Tuning the volume per atom of La2Ti2O7 (Fd-3m) by biaxial strain in the (001) plane

The biaxial strain in the (001) plane that brings the volume per atom of La2Ti2O7 (Fd-3m) to 13.33 Å³ ± 0.02 Å³ is sought, using r2SCAN in VASP. The answer must come from runs at 0, +1, +2 and +3 %, since these are the only settings that can be computed.

At 0 %, the result is 12.89 Å³. Stretching a crystal usually gives it more volume. As the value is too low, +2 % is the next setting to try. It gives 13.19 Å³.

A straight-line estimate gives about +2.9 %. The nearest setting, +3 %, yields 13.33 Å³. With this result inside the tolerance, the search ends. It took three runs.

All runs are collected in the following table in the order of execution.

| strain (%) | volume per atom (Å³) |
|---|---|
| 0 | 12.89 |
| 2 | 13.19 |
| 3 | 13.33 |